I wanted to find which of 10 crystals that contain iodine has a Young's modulus of 31.12 GPa, within 2.00 GPa, calculating the Young's modulus for one candidate at a time with SevenNet-l3i5 in SevenNet. For each candidate, the formation energy from earlier calculations is as follows.

| candidate | formation energy (eV/atom) |
|---|---|
| LiCuI2 (P4/mmm) | -0.642 |
| MgZnPI (Pm) | -0.562 |
| Mg4AsI5 (P-62m) | -0.921 |
| Cs6IClO2 (P-6m2) | -1.335 |
| CuAgHgI4 (P222) | -0.366 |
| Ni2PI (Pmn2_1) | -0.230 |
| RbPbI3 (cubic perovskite) | -1.064 |
| Cs2TiI3Br3 (R3m) | -1.450 |
| SrHfI2 (P-3m1) | -0.550 |
| Au2C3I (R-3m) | 1.700 |

Earlier results for crystals that contain iodine show that those with a higher formation energy mostly have a higher Young's modulus. I use this to guide the choice. Starting candidate: Cs2TiI3Br3, result 7.92 GPa. To bring the value up, I picked LiCuI2, with a higher formation energy (-0.642 eV/atom), and got 30.93 GPa. This is the crystal the search was meant to find, and no further candidates need checking.